The task is to find which of 12 crystals that contain gallium has a formation energy of −0.4273 eV/atom, within 0.0600 eV/atom. The formation energy is calculated with PBEsol in VASP 6.6.1, one candidate at a time.

Previous calculations provide the volume per atom for all candidates. They are shown in the table that follows.

```
candidate      structure  volume per atom (Å³)
GaP          zinc blende                 20.09
ScGaCu2O4          P-3m1                 11.79
Al2GaAs2P           Imm2                 21.97
GaBi         zinc blende                 31.73
Ga2In2GeTe5          R3m                 26.63
Al6GaSbAs6            Cm                 23.74
Ga2SbCl             R-3m                 24.04
Sc2Ga3InN6          P31m                 12.99
GaAuO3              C2/c                 11.96
Ga6SbAs2P3          P3m1                 22.27
Sc3GaN4             Cmmm                 10.81
AlGaCdTe4            I-4                 31.63
```

Among crystals that contain gallium, a larger volume per atom has mostly gone together with a higher formation energy in earlier results, and the search makes use of this.

We begin with Ga2SbCl and obtain −0.1762 eV/atom. This is too high, so the next candidate should have a smaller volume per atom: Al2GaAs2P, with a volume per atom of 21.97 Å³. It gives −0.4243 eV/atom. The result meets the target of −0.4273 eV/atom within the tolerance, and this crystal is the one sought.